# Lattice parameter a of TiCrAlC (P3m1) as a function of pressure

Target: lattice parameter a of TiCrAlC (P3m1) equal to 2.910 Å (tolerance 0.002 Å). Varied: pressure. Method: PBEsol, GPAW 26.7.0. The data set contains runs at 0, 2, 4 and 6 GPa and at no other settings.

The first run, at 0 GPa, gives 2.920 Å. 2 GPa is chosen next. The value so far is too high, and pressure usually shortens the lattice parameters. The run with 2 GPa gives 2.909 Å. The result matches 2.910 Å within the tolerance. The search ends after two runs. Interpolation between runs places exactly 2.910 Å at about 1.82 GPa.